## Matching a required density within crystals of space group P4/mmm that contain oxygen

The density of 10 crystals of space group P4/mmm that contain oxygen is calculated one candidate at a time, with r2SCAN in the unnamed code, until one reaches 6.46 g/cm³ within 0.10 g/cm³.

The candidates and their known mean atomic mass are as follows.

```
candidate   mean atomic mass (u)
Mg2ScTaO6                     37
SrGe2PbO6                     54
ZrNbO4                        41
Ba2InPO6                      52
InSb2BrO4                     63
Ba2AlSbO6                     52
Sr2MgTeO6                     42
Ba3Ti2TaO9                    56
Ba2SnPbO6                     70
KTi2AlO6                      26
```

The choice is guided by earlier results for crystals of space group P4/mmm that contain oxygen: a higher mean atomic mass usually comes with a higher density. Ba3Ti2TaO9 is calculated first and gives 7.00 g/cm³. This is too high, so the next candidate has a lower mean atomic mass: Ba2InPO6, with 52 u. It gives 6.48 g/cm³. This meets the target within the tolerance, so the search ends here with this crystal.